**Which of the crystals that contain niobium has the wanted density of states near the Fermi level**

This search looks among 12 crystals that contain niobium for one with a density of states near the Fermi level of 1.132 states/eV per atom, within 0.030 states/eV per atom. Candidates are calculated one by one with HSE06 in the unnamed code. The table below gives the mean atomic mass of each candidate, which is already known.

| candidate | structure | mean atomic mass (u) |
|---|---|---|
| NbN | WC type | 53.5 |
| Nb4MoC2N3 | P-6m2 | 53.4 |
| NbTe | NiAs type | 110.3 |
| Nb8Cr | I4/mmm | 88.4 |
| Nb2CuRu | Cmmm | 87.6 |
| Nb5WMo4 | P4/mmm | 103.2 |
| TaNb6 | I4/mmm | 105.5 |
| NbAl5Co4 | P4/mmm | 46.4 |
| NbMo2Si6 | C222 | 50.4 |
| NbRu | Cmmm | 97.0 |
| NbV2C | Cmcm | 51.7 |
| NbV2Si6 | C222 | 40.4 |

For crystals that contain niobium, earlier results link the mean atomic mass and the density of states near the Fermi level. A higher mean atomic mass mostly means a higher density of states near the Fermi level. The choice of candidates follows this rule. First, Nb4MoC2N3 is calculated. The result is 0.287 states/eV per atom. Too low. A crystal with a higher mean atomic mass is next. TaNb6 has 105.5 u and gives 1.142 states/eV per atom. This is the crystal we were looking for. No more candidates are needed.